This study addressed the biaxial strain in the (0001) plane required for an in-plane stress of -2.1 GPa in Ga3InSe3S (P3m1), within 0.2 GPa. The in-plane stress was calculated with PBE+D3(BJ) using the unnamed code. Only the settings -2, -1, +1 and +2 % were available for the calculations.

At +2 %, the initial run resulted in 1.9 GPa.

Because more stretching needs more tensile stress and the last result was too high, the search proceeded to -1 %. This run gave -1.1 GPa.

Drawing a straight line through the last two points gave an estimate of about -2.0 %. The nearest available setting was -2 %, which gave -2.2 GPa.

The result was accordingly accepted as matching the target of -2.1 GPa, and the search was stopped.